**Strain along [111] under uniaxial stress as a handle on the minimum direct gap of MgO (rock salt)**

We look for the strain along [111] under uniaxial stress at which MgO (rock salt) has a minimum direct gap of 4.675 eV, within 0.008 eV, using LDA in FLEUR MaX-R8.1. Before these calculations, all structures had been relaxed with r2SCAN. Runs are possible only at the following settings: 0, +0.5, +1 and +1.5 %.

Starting at 0 %, we get 4.773 eV. An extreme setting was used first, and the result was too high. The remaining candidates all lie on one side of it. Next is +0.5 %, with a result of 4.722 eV. A straight line through the two latest results hits the target at about +0.96 %. The closest setting is +1 %, with a result of 4.670 eV. This is within the tolerance, so the search ends here.